**Searching crystals of space group R-3m for a wanted density**

We looked for a crystal with a density of 11.87 g/cm³, give or take 0.30 g/cm³, among 10 crystals of space group R-3m. Candidates were calculated one by one with SG4 in VASP. The mean atomic mass is already known for every candidate and is listed below.

| candidate | mean atomic mass (u) |
|---|---|
| VGaO2 | 38.17 |
| TaGaO2 | 70.67 |
| NbGaO2 | 48.66 |
| CoPtO2 | 71.50 |
| CoPdO2 | 49.34 |
| Pd | 106.42 |
| BaSrTe2 | 120.04 |
| ScHfN2 | 62.87 |
| ScTiN2 | 30.21 |
| AlAgO2 | 41.71 |

Among crystals of space group R-3m, a higher mean atomic mass has mostly gone with a higher density in earlier results, and the search uses that as a guide.

The first candidate is VGaO2, with a density of 5.92 g/cm³. That is too low, so next comes a crystal with a higher mean atomic mass: Pd, at 106.42 u. It gives 12.14 g/cm³. That matches the target of 11.87 g/cm³, so the search ends here.